Which of 13 crystals that contain tantalum has a mean nearest-neighbour distance of 2.605 Å, within 0.030 Å? The mean nearest-neighbour distance is calculated for one candidate at a time, with PBEsol in Quantum ESPRESSO 7.5. Each candidate comes with a known mean atomic mass:

| candidate | structure | mean atomic mass (u) |
|---|---|---|
| TaAsO4 | Cmmm | 53.3 |
| TaGaPt2 | Heusler | 160.2 |
| TaVO5 | Pmc2_1 | 44.6 |
| KLiTaNbO6 | F-43m | 41.6 |
| Ta3Si | Pm-3n | 142.7 |
| TaNbCN | R3m | 75.0 |
| Ta2WMo2 | Fmmm | 147.5 |
| TiTaW2 | P-3m1 | 149.1 |
| La2TaNbO8 | P2 | 56.6 |
| Ta2Si | I4/mcm | 130.0 |
| Na2TaNbO6 | R3 | 41.6 |
| Ta3VC4 | Pmmm | 80.2 |
| TiTa2C3 | Immm | 74.3 |

A rule from earlier results applies to crystals that contain tantalum. Those with a higher mean atomic mass mostly have a larger mean nearest-neighbour distance. So the mean atomic mass guides the choice.

Candidate one is TaAsO4. Its calculated mean nearest-neighbour distance is 2.003 Å.

That is too low. So a crystal with a higher mean atomic mass comes next: Ta3Si, whose mean atomic mass is 142.7 u. It gives 2.610 Å.

It meets the tolerance. This crystal is the answer, found after two runs.